Choosing the thickness of a hydrogen-capped film with (100) faces at which Si3Sn (Pmn2_1) attains a required band gap

This section looks for the thickness of a hydrogen-capped film with (100) faces at which the band gap of Si3Sn (Pmn2_1) comes to 1.23 eV (to within 0.05 eV). The calculations use r2SCAN in VASP 6.6.1. Runs are possible at 4, 6, 8.1 and 10.1 Å and at no other settings.

The search starts at 8.1 Å. The result there is 1.36 eV. The value is too high. A single run cannot tell us in which direction to move, so we try 4 Å next, which gives 2.23 eV.

The direction was wrong, so we try 10.1 Å, on the opposite side. The result is 1.21 eV. The result falls within the tolerance, so no further runs are needed. In all, three runs were made.